## Finding the pressure that gives Ba2TaBiO6 (R-3) a chosen lattice parameter a

Here the pressure serves as the setting to be tuned. The goal is a lattice parameter a of 6.04 Å for Ba2TaBiO6 (R-3), within 0.01 Å, as calculated with PET-MAD-S 1.6 in UPET. Each calculation must use one of the settings 0, 5, 10, 15 and 20 GPa. Settings outside this list are not available.

At 20 GPa, the result is 5.90 Å. The last result was too low. The correction follows from the fact that pressure usually shortens the lattice parameters. The next run was made at 15 GPa. This gave 5.94 Å. The last step went the right way but not far enough. The next run is at 10 GPa, further on. It gives 5.98 Å. The result moved toward the target without reaching it. A run further along, at 5 GPa, gives 6.04 Å. At 5 GPa, the value 6.04 Å lies within the tolerance. The search ends after four runs.